Reaching a target Poisson's ratio in ZrNi2Si2 (I4/mmm) through the pressure

To find the pressure at which ZrNi2Si2 (I4/mmm) has a Poisson's ratio of 0.3013 (within 0.0005), I ran PBEsol calculations in VASP. Only 0, 2.5, 5 and 7.5 GPa are available as settings for the runs.

The first run is at 2.5 GPa and gives 0.2980. The result lies below the target, so a second point is needed to find the direction. At 0 GPa the value is 0.2947. A linear estimate from the last two points puts the target near 5.0 GPa. The closest setting that can be run is 5 GPa, and it gives 0.3011. That meets the target within the tolerance, and the search ends there.

Below is each run in turn, in the same order as in the text above.

```
pressure (GPa)  Poisson's ratio
2.5                      0.2980
0                        0.2947
5                        0.3011
```